# Finding the biaxial strain in its plane that gives ZrHf2Se4S2 (single layer) a target minimum direct gap

We want the minimum direct gap of ZrHf2Se4S2 (single layer) to come to 0.90 eV, give or take 0.02 eV, and we look for the biaxial strain in its plane that does this. Each run is a PBE calculation in the unnamed code. The available settings are -2, -1, 0, +1 and +2 %, and no others can be used for a run.

The first run, at 0 %, gives 0.71 eV.
The value is below the target, but one run does not show the direction. So we try +2 %, which gives 0.91 eV.
Since this lies within the tolerance, we stop here.
An interpolation between the runs puts exactly 0.90 eV at roughly +1.90 %.